### Finding a crystal with a set effective electron mass among crystals that contain hafnium

Among 15 crystals that contain hafnium, one with an effective electron mass of 0.532 mₑ is sought. The tolerance is 0.010 mₑ. Calculations use PBE in GPAW and cover one candidate per run.

For each candidate, the band gap was calculated earlier. The table below collects these values.

\begin{tabular}{lrr}
\hline
candidate & structure & band gap (eV) \\
\hline
HfSnO4 & P2/c & 3.240 \\
Ba2ZrHfSO5 & Imma & 2.484 \\
HfTi2Ge3O9 & P4/mmm & 1.026 \\
HfSi4GeN8 & Pm & 2.790 \\
HfSi2Ge3N8 & Pm & 2.297 \\
Hf5SiN8 & R-3m & 1.037 \\
HfAl2PbO6 & P4/mmm & 2.201 \\
Ba2SrHf3O9 & P-3m1 & 3.592 \\
ZrHfGe2O8 & P2 & 3.338 \\
ZrHf2SiO8 & I-4m2 & 4.154 \\
BaSrHf2O6 & Cmmm & 3.581 \\
Zr2HfSnO8 & Amm2 & 2.779 \\
ZrHf2O6 & P-3m1 & 3.533 \\
MgHfO3 & R3m & 1.946 \\
HfPt2SnS8 & C2/m & 0.575 \\
\hline
\end{tabular}

For crystals that contain hafnium, earlier results link the band gap to the effective electron mass. A larger band gap mostly means a larger effective electron mass. Candidates are chosen accordingly.

The first candidate is MgHfO3. Its effective electron mass comes out as 0.405 mₑ.

The result falls short. The search moves to a larger band gap. The candidate is Zr2HfSnO8, at 2.779 eV. The result is 0.545 mₑ.

The value lies above the target. So the next candidate should have a smaller band gap. Ba2ZrHfSO5 is chosen, at 2.484 eV. Its result is 0.528 mₑ.

The condition is fulfilled by this crystal. No further candidates are examined.